## Search over pressure for a chosen change in volume per atom of AlBAs2 (R3m)

For AlBAs2 (R3m), the pressure that gives a change in volume per atom of -9.258 %, within 0.500 %, is sought with TPSS calculations in VASP. Available settings for runs: 5, 10, 15 and 20 GPa, and none in between.

A first calculation at 5 GPa yields -5.146 %.

The first run used the extreme setting and gave a value that is too high, so only settings on one side remain. The next is 15 GPa, which gives -12.588 %.

On a straight line through the last two points, the target lies at about 10.5 GPa. A run at the nearest setting, 10 GPa, gives -9.213 %.

This is within tolerance of the target, -9.258 %, and the search ends after three runs.